Calculations with PBEsol in VASP were used to determine the pressure at which LaCd (CsCl type) attains a mean nearest-neighbour distance of 3.28 Å, within 0.01 Å. Within this study, runs can be made at 0, 1, 2 and 3 GPa and at no other setting.

A first calculation at 0 GPa results in 3.34 Å. At this stage the result was too high. It is known that pressure usually brings the atoms closer together, so 2 GPa was chosen next, giving 3.30 Å. Linear estimation from the last two results places the target near 3.0 GPa, so we ran 3 GPa, which yields 3.28 Å. The result agrees with the target of 3.28 Å within the tolerance, so the search stopped here.